Target: mean nearest-neighbour distance of Ag (fcc) equal to 2.8044 Å (tolerance 0.0040 Å). Varied: pressure. Method: EAM, LAMMPS. No runs are provided outside the set 0, 3, 6, 9 and 12 GPa.

At 0 GPa, the first calculation yields 2.8921 Å. 3 GPa is chosen next. The value so far is too high, and pressure usually brings the atoms closer together. The run with 3 GPa gives 2.8661 Å. A straight line through the last two runs reaches the target at about 10.1 GPa. The nearest available setting is 9 GPa, which gives 2.8228 Å. Fitting a straight line to the last two results puts the target near 11.5 GPa. The run at 12 GPa, the closest available setting, gives 2.8042 Å. The result matches 2.8044 Å within the tolerance. The search ends after four runs.